Suppose we need the band gap of BaSn2PbO6 (Amm2) to be 2.6 eV, to within 0.1 eV. At which biaxial strain in the (100) plane does that happen? Calculations with r2SCAN in GPAW can tell us. You cannot pick any value you like here. Runs are possible at -4.5, -3, -1.5 and 0 %, and at no other settings.

Our first try is at 0 %, and it gives 1.9 eV.

Because we started at an extreme setting and the result was too low, there is only one direction left to go. Next comes -3 %, which gives 2.4 eV.

Using a straight line through the two latest results, the estimate is about -4.2 %. The closest setting we can use is -4.5 %, and it yields 2.6 eV.

We are now within the tolerance, which ends the search after three runs.